For PbTe (rock salt) I looked for the strain along [111] under uniaxial stress that gives a volume per atom of 34.85 Å³, accepting a deviation of up to 0.02 Å³. The calculations were done with PBEsol in CP2K. My runs are limited to 0, +1.2, +2.4 and +3.6 %.

Starting point: +2.4 %, with a result of 34.98 Å³.

The value so far is too high. Since stretching a crystal usually gives it more volume, I moved to +1.2 %, which gave 34.86 Å³. The result is within tolerance of the target, so no further runs are needed. Total: two runs.